Tuning the minimum direct gap of RbGeCl3 (P2_1/m) through the thickness of a film with (100) faces

This search concerns RbGeCl3 (P2_1/m). We want its minimum direct gap to come to 3.75 eV, within 0.01 eV, by choosing the thickness of a film with (100) faces. Each setting is calculated with PBE+D3(BJ) in SIESTA 5.4.2. These calculations start from structures relaxed with PBEsol. Settings in between cannot be run. The allowed settings are 5.5, 10.9, 16.4 and 21.9 Å.

We start at 10.9 Å. The result is 3.83 eV. We are above the target. With one run, the trend is unknown. The next run is at 21.9 Å and gives 3.75 eV. This value is close enough to the target. No further runs are needed.